The target is a change in volume per atom of 0.818 %, within 0.100 %, among 9 germanium-doped crystals. The change in volume per atom is obtained for one candidate at a time from r2SCAN+SOC calculations in the unnamed plane-wave code.

The following table lists the distance to the site's neighbours of the candidates, taken from earlier calculations.

```
candidate,crystal structure,defect,mean distance to neighbours (Å)
Ti2SbP,P6_3/mmc,"Ge-doped, cell of 32 atoms",2.7134
Cu2HgSiTe4,I-42m,"Ge-doped, cell of 40 atoms",2.6392
La3Au3Bi4,I-43d,"Ge-doped, cell of 40 atoms",2.6596
YC2,I4/mmm,"Ge-doped, cell of 24 atoms",1.8048
TiFe4Si3,P4/mmm,"Ge-doped, cell of 32 atoms",2.4026
CuSbS2,Pnma,"Ge-doped, cell of 32 atoms",2.5121
Al4PN3,P3m1,"Ge-doped, cell of 32 atoms",2.3638
AlInO3,R3c,"Ge-doped, cell of 40 atoms",1.9221
TiC,rock salt,"Ge-doped, cell of 54 atoms",2.3555
```

Within germanium-doped crystals, earlier results show a smaller change in volume per atom mostly accompanying a larger distance to the site's neighbours, which guides the selection. The first candidate is Ge-doped TiC, whose change in volume per atom comes out as 2.306 %. As the value exceeds the target, the next candidate is chosen with a larger distance to the site's neighbours. This is Ge-doped La3Au3Bi4 (2.6596 Å), which yields −0.800 %. A straight line through the last two results puts the target at a distance to the site's neighbours of about 2.5012 Å. Ge-doped CuSbS2 comes nearest among those left, at 2.5121 Å. It gives 0.113 %. A straight line through the last two results puts the target at a distance to the site's neighbours of about 2.3982 Å. Of those left, Ge-doped TiFe4Si3 comes nearest (2.4026 Å), and it gives 0.791 %. This crystal is therefore the one sought, and the search ends.